# Finding the pressure that gives InBN2 (R3m) the wanted mean nearest-neighbour distance

For InBN2 (R3m), we search for the pressure that gives a mean nearest-neighbour distance of 1.703 Å, within 0.001 Å. Each run uses PBE in VASP 6.6.1. We pick the answer from 0, 2, 4 and 8 GPa, because those are the only settings we can run.

The first run, at 0 GPa, gives 1.713 Å. With the value too high, we turn to 2 GPa, because pressure usually brings the atoms closer together. This run gives 1.708 Å. Fitting a straight line to the last two runs puts the target near 4.0 GPa. We take 4 GPa, the closest setting, which yields 1.703 Å. This lies within the tolerance, so the search stops here after three runs.